The question is at which biaxial strain in the (010) plane the volume per atom of Mn2FeNi12Pt (Pmmm) reaches 10.909 Å³, within 0.020 Å³, and PBEsol calculations in VASP 6.6.1 are used to find it. Runs are only possible at -2, -1, 0, +1 and +2 %, so the answer has to come from one of those settings.

A first calculation at 0 % comes out at 11.001 Å³.

The value so far is too high, and since stretching a crystal usually gives it more volume, the next setting to try is −1 %, which gives 10.905 Å³.

The result is within the tolerance, which ends the search after two runs.